So here's the problem: for RbI (CsCl type), what thickness of a film with (110) faces gives a band gap of 3.247 eV, to within 0.003 eV? We'll work it out with PBE+D4 calculations in VASP 6.6.1. The structures weren't relaxed again. They had been relaxed with PBEsol before. The set of possible runs is limited to 9.2, 12.3, 15.4 and 18.5 Å.

So first we try 12.3 Å. That gives 3.239 eV. That's too low, but one run doesn't tell us which way to go, so we try 9.2 Å next. It gives 3.148 eV. Wrong direction. So we switch to the other side and try 15.4 Å, which gives 3.246 eV. Since this is within the tolerance of the target value, there is no need for another run.